For SiO2 (P3_221), the minimum direct gap depends on thickness of a film with (0001) faces. Which value gives 3.612 eV, within 0.010 eV? PBEsol calculations in ABINIT 10.8.3 decide. Only a limited set of settings is available. It consists of 5.4, 9.1, 12.7 and 16.3 Å.

Run one is at 9.1 Å. It yields 3.756 eV.

Above target. To learn which way to move, a second run is made at 5.4 Å. It gives 3.613 eV.

It meets the tolerance. In total the search took two runs.